Let's find the strain along [010] under uniaxial stress at which the density of Si2GeSnO8 (C2) hits 3.299 g/cm³, within 0.004 g/cm³. We use the unnamed code with PBEsol for each run. The settings we can run are 0, +1.2, +2.4 and +3.6 %, and those are the only ones available to us.

At +2.4 %, our first calculation comes out at 3.328 g/cm³.

The result is too high. It helps to recall that stretching a crystal usually lowers its density. Following that, we try +3.6 %, which gives 3.300 g/cm³. That falls within the tolerance, so we are done.